**Search over biaxial strain in the (010) plane for a set effective hole mass of Hf3Se2S4 (Cm)**

The task is to find the biaxial strain in the (010) plane for which the effective hole mass of Hf3Se2S4 (Cm) equals 0.598 mₑ, allowing 0.010 mₑ. Runs are done with PBE+D3(BJ) in GPAW. The available settings are -1, -0.5, 0, +0.5 and +1 %. No runs are possible between or beyond them.

At 0 % the result is 0.306 mₑ. Since the value is too low and one run cannot show the trend, a run at -1 % follows. It gives 0.596 mₑ. Inside the tolerance, so search finished. Total: two runs.